We calculate the mean nearest-neighbour distance of 12 crystals of space group Pmn2_1 one by one with PBEsol in VASP until one reaches 2.510 Å within 0.030 Å. Each candidate comes with a known mean atomic mass, listed below.

| candidate | mean atomic mass (u) |
|---|---|
| Ni4SiGe3 | 60.09 |
| CdCu2SiSe4 | 72.93 |
| Ti2Ni2SiSn | 59.99 |
| CsPbBrCl2 | 98.18 |
| Zn3TeN4 | 47.47 |
| RhIrO4 | 59.85 |
| AlBN2 | 16.45 |
| Ti2Ag2SiGe | 68.70 |
| Bi2IBrO2 | 109.46 |
| Zn3MoN4 | 43.51 |
| Mn2SiB | 37.19 |
| NbWTe4 | 131.19 |

Among crystals of space group Pmn2_1, a higher mean atomic mass mostly goes with a larger mean nearest-neighbour distance, according to earlier results. The search uses this to pick candidates.

The search begins with Ni4SiGe3. Its mean nearest-neighbour distance is 2.310 Å. We are below the target and move to a higher mean atomic mass: CdCu2SiSe4, at 72.93 u, yields 2.366 Å. A linear estimate from the last two results suggests a mean atomic mass of roughly 105.95 u. The closest remaining candidate is Bi2IBrO2, with 109.46 u, whose calculation yielded 2.502 Å. The result identifies this crystal as the one sought, which completes the search.